This section looks for the pressure at which HfN (rock salt) has a mean nearest-neighbour distance of 2.225 Å. A deviation of 0.001 Å is allowed. The calculations use LDA in VASP 6.6.1. Results can be computed for 0, 1.5, 3 and 4.5 GPa, but not for any other setting.

A first run is made at 0 GPa. It gives 2.232 Å. So far the result is too high. Since pressure usually brings the atoms closer together, the next setting should be 3 GPa. The run with 3 GPa gives 2.225 Å. This value is close enough to 2.225 Å. No further runs are needed.